Finding the biaxial strain in the (10-10) plane at which GaIn3O6 (R3) reaches a target band gap

We want the biaxial strain in the (10-10) plane at which GaIn3O6 (R3) has a band gap of 1.17 eV. A tolerance of 0.01 eV is allowed. The runs use PBEsol in VASP. Only -1.6, -0.8, 0, +0.8 and +1.6 % can be used as settings.

The search begins at 0 %, where the value is 1.32 eV. This is too high. One run does not show which way to go. So a second run is made at -0.8 %. It gives 1.36 eV.

The last step went the wrong way. So the next run is on the other side, at +1.6 %. It gives 1.18 eV. The tolerance is met, and no further run is needed.